It is asked at which thickness of a film with (11-20) faces the work function of NbN (WC type) reaches 4.082 eV, within 0.010 eV. The question is answered by calculations with PBEsol in Quantum ESPRESSO 7.5. The settings open to calculation are restricted to 4.4, 5.9, 7.3 and 8.8 Å.

At 7.3 Å, the first run yields 4.143 eV.

This exceeds the target, but one run alone does not reveal how the value responds to the setting. A second run at 5.9 Å gives 4.087 eV. The tolerance is thereby met, and no further runs are needed.